We require the pressure that brings the maximum zone-centre phonon frequency without LO shift of BaS (rock salt) to 165.50 cm⁻¹ (tolerance 2.00 cm⁻¹). Runs were made with Quantum ESPRESSO at the PBEsol level. Only the settings 0, 1.5, 3 and 6 GPa are available for calculation.

Starting at 0 GPa, the value obtained is 146.53 cm⁻¹.

The initial run was made at a limit of the range, and its value is below the target. With only one side left to explore, the next run is 3 GPa. The result is 165.79 cm⁻¹.

This is within tolerance of the target, so the search ends after two runs.